Control of the volume per atom of Ba2ZrTiO6 (P4/mmm) through the strain along [001] under uniaxial stress

This section finds the strain along [001] under uniaxial stress that gives Ba2ZrTiO6 (P4/mmm) a volume per atom of 14.24 Å³, within 0.02 Å³. All runs used PET-OMat-S+D3(BJ) as implemented in UPET. Only 0, +1.5, +3 and +4.5 % are available as settings for the runs.

At 0 %, the result is 13.93 Å³. It is known that stretching a crystal usually gives it more volume. The result so far was too low, so the next setting was +3 %. This gave 14.14 Å³. The linear estimate is +4.4 %. The nearest setting we can use is +4.5 %. It gives 14.24 Å³. The target was 14.24 Å³, and this result is within the tolerance. The search ended after three runs.